At which strain along [110] under uniaxial stress does the density of BN (zinc blende) come to 3.42 g/cm³, within 0.01 g/cm³? We settle this by calculations with PBE in VASP. Calculations are available only at the following settings: -3, -1.5, 0, +1.5 and +3 %.

Starting at 0 %, the result is 3.46 g/cm³. The value so far is too high. Since stretching a crystal usually lowers its density, the next setting to try is +1.5 %, which gives 3.42 g/cm³. This is within the tolerance, so the search ends here after two runs.